Which of these 8 crystals of space group P-4m2 that contain selenium has a band gap of 2.0 eV, within 0.1 eV? I calculate the band gap one candidate at a time, with G0W0@PBE in ABINIT 10.8.3. Before computing the values, I relaxed the structures with PBEsol. I already have the mean atomic mass for each candidate. It is listed here:

```
candidate  mean atomic mass (u)
CsKMgSe2                     71
Zn2SeS                       60
Be2SeS                       32
CsKCdSe2                     88
ZrHfSe4                      98
Cd2SeS                       84
Mg2SeS                       40
Zn2TeSe                      84
```

My choice follows earlier results for crystals of space group P-4m2 that contain selenium, in which the band gap is mostly smaller where the mean atomic mass is higher.

First candidate: Zn2SeS. Result: 2.5 eV. That is above the target. Next is CsKMgSe2, with a higher mean atomic mass of 71 u. Result: 2.9 eV. The result for CsKMgSe2 moved away from the target, against the rule of thumb. So the mean atomic mass is not all that counts. I continue. To lower the result, the next candidate has a higher mean atomic mass: CsKCdSe2 at 88 u, yielding 2.0 eV. So this is the one, and I stop here.